## Searching crystals that contain oxygen for a target longitudinal speed of sound

Among 10 crystals that contain oxygen, one with a longitudinal speed of sound of 5.8 km/s is sought. The tolerance is 0.2 km/s. Candidates are calculated one after the other with PBEsol in the unnamed code. Earlier calculations give the volume per atom of each candidate. The table lists them.

| candidate | structure | volume per atom (Å³) |
|---|---|---|
| Ge3Se5O | P1 | 24.383 |
| SnSiO4 | Pnc2 | 9.781 |
| TiAl2O5 | Cmcm | 10.163 |
| LuScV2O8 | I-4m2 | 12.122 |
| LaBi2ClO4 | P4/mmm | 17.422 |
| VBe3O4 | Pm-3m | 7.279 |
| VSnO4 | P-42_1m | 10.894 |
| NbWO4 | Cmmm | 11.302 |
| ZrGeO4 | Pmn2_1 | 11.072 |
| VO | Pm-3m | 9.682 |

The candidates are crystals that contain oxygen. For such crystals that contain oxygen, earlier results link a larger volume per atom with a lower longitudinal speed of sound in most cases. The choice relies on this link.

The search starts with Ge3Se5O. The result is 3.1 km/s. The result is below the target. So a crystal with a smaller volume per atom comes next: LaBi2ClO4, at 17.422 Å³. It yields 3.7 km/s. The value falls short. A smaller volume per atom should help. LuScV2O8 has 12.122 Å³ and gives 6.6 km/s. The search ends without a match. The results so far and the search rule put the wanted volume per atom between 12.122 Å³ and 17.422 Å³. No untried candidate falls in that range. The closest result came from LuScV2O8, at 6.6 km/s. The search took three runs.